**Searching crystals that contain titanium for a wanted formation energy**

Goal: a formation energy of -3.31 eV/atom, within 0.10 eV/atom. Candidates: 15 crystals that contain titanium. Method: PBE in CP2K, one candidate per run.

Each candidate's mean nearest-neighbour distance has been calculated before. The values are listed below.

```
candidate,mean nearest-neighbour distance (Å)
CaTi4O8 (R-3m),2.0374
TiO2 (P6_422),1.8221
CsRbTi4P2C2 (I4mm),2.3944
Ti2NbCN2 (I4mm),2.1156
KLaTi2O6 (Amm2),2.0607
TiNb3Se8 (C2/m),2.5637
Ti2TaNi2PdGe3 (Amm2),2.4886
TiNiSi (half-Heusler),2.4160
HfTiGe2O8 (I-4),1.8475
TiNbRu2 (Heusler),2.7172
Ti2TaNbRu4 (P4/mmm),2.7086
Sr2TiRuO6 (P4/mcc),2.1194
Ti3Ge3S2O2 (C2),2.1704
HfTiO4 (P4/nbm),1.9287
HfTiO4 (I4_1/amd),1.8595
```

For crystals that contain titanium, a larger mean nearest-neighbour distance mostly means a higher formation energy. We use this to choose the next candidate.

First candidate: Ti2TaNbRu4. Result: -0.50 eV/atom. This is too high. So the next crystal should have a smaller mean nearest-neighbour distance. We take CaTi4O8, with mean nearest-neighbour distance 2.0374 Å. It gives -2.97 eV/atom. From a straight line through the two most recent points, a mean nearest-neighbour distance of about 1.9450 Å is expected to meet the target. Among those left, HfTiO4 (P4/nbm) (1.9287 Å) is nearest, and its result is -3.28 eV/atom. That matches the target. The search stops here.